For Na2TaNbO6 (Pmm2), the lattice parameter a is to be brought to 3.883 Å, within 0.003 Å, by choice of pressure. Each run is a calculation with r2SCAN in VASP 6.6.1. Only the following settings are available for calculation: 0, 3, 6, 9 and 12 GPa.

At 12 GPa, the first run yields 3.867 Å. The value so far is too low. Since pressure usually shortens the lattice parameters, the next run uses 9 GPa. It gives 3.883 Å. The deviation from the target 3.883 Å is within the tolerance. The search ends here.